Which of the crystals of space group P4/mmm has the wanted bulk modulus

We have 15 crystals of space group P4/mmm. We want one whose bulk modulus is 115.1 GPa, give or take 8.0 GPa. Candidates are calculated one by one with PBE in CP2K 2026.2.

Earlier calculations give the mean nearest-neighbour distance of each candidate. They are listed below.

```
candidate  mean nearest-neighbour distance (Å)
Al2CoCu                                 2.5028
Y2GaAg                                  3.1209
Nb3W                                    2.8303
Al7Ga                                   2.8451
Al3Co                                   2.5470
Sr2AsH                                  2.7423
Y6SnPb                                  3.4297
Sr2TeSe                                 3.2664
ZrHfB2                                  2.4326
Al2CuRh                                 2.5995
PdW                                     2.7261
Ti2InS4I                                2.4940
AgAu                                    2.9007
CoIrSi2                                 2.4603
Ba2HfNbO6                               2.2536
```

Earlier results for crystals of space group P4/mmm show a pattern. Those with a larger mean nearest-neighbour distance mostly have a lower bulk modulus. This guides our choice. CoIrSi2 comes first. Its bulk modulus is 231.7 GPa. Too high. The next candidate should have a larger mean nearest-neighbour distance. We take Y2GaAg (3.1209 Å), which gives 66.1 GPa. A straight line through the last two results puts the target at a mean nearest-neighbour distance of about 2.9254 Å. Of the candidates left, AgAu comes nearest, at 2.9007 Å, and it gave 119.9 GPa. That matches 115.1 GPa. The search ends after three runs.